Find the strain along [0001] under uniaxial stress for which the uniaxial stress of ZnIn2SnO6 (R3) is 2.781 GPa, to within 0.300 GPa. The uniaxial stress comes from MACE-MPA-0 calculations in MACE 0.3.16. The available settings are -2.4, -1.2, +1.2 and +2.4 %. There are no runs at any other setting.

Starting point: -1.2 %, which gives -1.864 GPa. The value so far is too low. Since more stretching needs more tensile stress, the next setting to try is +2.4 %, on the side that this points to. It gives 3.530 GPa. The target lies between the results at -1.2 % and +2.4 %, so next is +1.2 %, between the two. It gives 1.792 GPa. The search ends without a match. The target of 2.781 GPa falls between the results for +1.2 % and +2.4 %, which are neighbours, but both miss the tolerance. +2.4 % comes closest with 3.530 GPa. Interpolating linearly gives about +1.9 % for the target.